The aim was a minimum direct gap of 2.679 eV for GaAlP2 (P3m1), within 0.010 eV, by adjusting the pressure. All runs were HSE06@PBE calculations in GPAW 26.7.0. For the geometries, I used structures that had been relaxed with r2SCAN beforehand. We can run at 0, 2, 4, 6 and 8 GPa, but not at anything in between or beyond those.

Starting at 8 GPa, I obtained 2.810 eV.
The first run used a setting at one end of the range, and its result was too high. That leaves only the settings on one side, so I tried 6 GPa next, which gave 2.746 eV.
Fitting a straight line to the last two runs points to about 3.9 GPa. The run at 4 GPa, as close to that as the settings allow, gave 2.679 eV.
So 4 GPa does the job, giving 2.679 eV against the target of 2.679 eV, and it took three runs.